The following runs, performed with r2SCAN in VASP, seek the strain along [010] under uniaxial stress that brings the volume per atom of PbZrO3 (Amm2) to 14.587 Å³, with a tolerance of 0.010 Å³. Calculations are available only at the following settings: -2, -1, 0, +1 and +2 %.

Starting at -1 %, the value obtained is 14.640 Å³.

So far the result is too high. It is known that stretching a crystal usually gives it more volume. The search therefore moves to -2 %, which yields 14.591 Å³.

This is close enough to the target of 14.587 Å³ to satisfy the tolerance. The search therefore ends, having required two runs.